I am searching 14 crystals that contain lanthanum for a formation energy of −3.022 eV/atom, within 0.100 eV/atom, calculating one candidate at a time with PBEsol in the unnamed code.

I collected the mean nearest-neighbour distance of the candidates from earlier calculations:

| candidate | mean nearest-neighbour distance (Å) |
|---|---|
| Sr3La3Ga2O10 (Fmm2) | 2.0829 |
| LaTiNO2 (Pmma) | 2.0696 |
| LaIn2SbO6 (R32) | 2.1682 |
| Sr3Ca4La (Im-3m) | 3.8219 |
| La2ScFeO6 (P4/mmm) | 2.0760 |
| LaGaRu (P4/nmm) | 2.6859 |
| LaNbSn2O6 (Fm-3m) | 2.2149 |
| LaPt2SiGe (Pmm2) | 2.6174 |
| CaLaMg4 (F-43m) | 3.2409 |
| LaYV2O6 (P-3m1) | 2.0313 |
| LaScAlGaO6 (R3) | 1.9815 |
| KLaRuO4 (I4mm) | 2.0848 |
| CaLa2Se4 (I-42d) | 2.9837 |
| LaYO3 (P-6m2) | 2.3221 |

Among crystals that contain lanthanum, a larger mean nearest-neighbour distance has mostly gone with a higher formation energy in earlier results, so I let that guide the choice.

I started with CaLaMg4 and got −0.110 eV/atom. That is too high, so next is a crystal with a smaller mean nearest-neighbour distance: LaScAlGaO6, at 1.9815 Å. It gives −3.008 eV/atom. Close enough to −3.022 eV/atom. This is the one.